The task is to find a crystal among 11 crystals that contain silicon whose mean nearest-neighbour distance is 2.4090 Å. A deviation of 0.0400 Å is allowed. We calculate one candidate after another with AM05 in SIESTA. For all candidates, the mean atomic mass is known in advance. It is listed below.

| candidate | mean atomic mass (u) |
|---|---|
| BaSi (Cmcm) | 82.7 |
| In2Si2O7 (C2/m) | 36.2 |
| VSiC2 (P3m1) | 25.8 |
| Pd3PtSi2Ge2 (Pm) | 89.5 |
| Ni2Pd2Si3Ge (Pm) | 60.9 |
| SiGe8SnC2 (Cm) | 62.7 |
| NiPtSi2 (Pmn2_1) | 77.5 |
| Zr2TiVSi4 (Pmm2) | 49.2 |
| SiGe (R3m) | 50.4 |
| SiSn3 (I-42d) | 96.1 |
| ZnSiBiP (R3m) | 83.4 |

The choice is guided by earlier results for crystals that contain silicon. In those, the mean atomic mass and the mean nearest-neighbour distance mostly increase together. A higher mean atomic mass therefore points to a larger mean nearest-neighbour distance. Ni2Pd2Si3Ge is calculated first. Its mean nearest-neighbour distance is 2.3387 Å. The result is below the target. The next candidate should have a higher mean atomic mass. We take SiGe8SnC2, whose mean atomic mass is 62.7 u. It gives 2.2192 Å. Here the rule of thumb does not hold. The result for SiGe8SnC2 went the wrong way. The mean atomic mass is not the only thing that counts. We try further candidates. We are below the target. Next is NiPtSi2, with a higher mean atomic mass of 77.5 u. Its result is 2.3454 Å. A linear estimate from the last two results points to a mean atomic mass near 85.0 u. The closest remaining candidate is ZnSiBiP (83.4 u). The result is 2.4354 Å. This crystal meets the tolerance. The search ends after four runs.